This search looked for the strain along [010] under uniaxial stress that brought the mean nearest-neighbour distance of ZrTiSiGe (Pm) to 2.570 Å, with a tolerance of 0.001 Å, using PBEsol in the unnamed code. Runs were possible only at the following settings: -1.6, -0.8, 0, +0.8 and +1.6 %.

At 0 %, the first run gave 2.561 Å. The current value was too low, and stretching a crystal usually moves its atoms apart. Accordingly, +1.6 % was chosen as the next setting. Its run gave 2.571 Å. This value was accepted as within the tolerance, which ended the search. The runs, interpolated, gave about +1.440 % as the setting for exactly 2.570 Å.